This entry seeks, among 14 crystals that contain strontium, one with a bulk modulus of 119 GPa, within 5 GPa. The bulk modulus is calculated for one candidate at a time with MACE-MPA-0 in MACE. The table lists the mean nearest-neighbour distance for each candidate, known from earlier calculations.

| candidate | structure | mean nearest-neighbour distance (Å) |
|---|---|---|
| BaSrZn2Ge2 | P-6m2 | 2.86 |
| SrZrNi2Sb2 | R3m | 2.65 |
| SrZrO3 | P4/mbm | 2.22 |
| Sr4TaNbAl2O12 | I4/mmm | 2.11 |
| BaSrTi2O6 | Fm-3m | 2.16 |
| SrTiSnPbO6 | P4_2/mmc | 2.16 |
| SrZr2PbO6 | Cm | 2.14 |
| SrTiNi2Sb2 | R3m | 2.57 |
| Sr2ZrHfO6 | P4/m | 2.20 |
| SrTi2PbO6 | Cmcm | 2.13 |
| SrMnSi2 | I4/mmm | 2.62 |
| SrCaNb2O6 | Pmm2 | 2.15 |
| SrSi2 | CdI2 type | 2.67 |
| SrYCo4C4 | F222 | 2.08 |

For crystals that contain strontium, earlier results show that the bulk modulus is mostly lower where the mean nearest-neighbour distance is larger. This rule guides which candidate comes next.

Starting with SrTi2PbO6 gives 175 GPa. With the result too high, SrTiNi2Sb2 is chosen for its larger mean nearest-neighbour distance of 2.57 Å. It returns 68 GPa. Since the result falls short of the target, SrZrO3 follows, its mean nearest-neighbour distance being smaller at 2.22 Å. The result is 145 GPa. For a target of 119 GPa, the results and the search rule narrow the mean nearest-neighbour distance to the range from 2.22 Å to 2.57 Å. No remaining candidate lies in that range. The nearest value found belongs to SrZrO3: 145 GPa.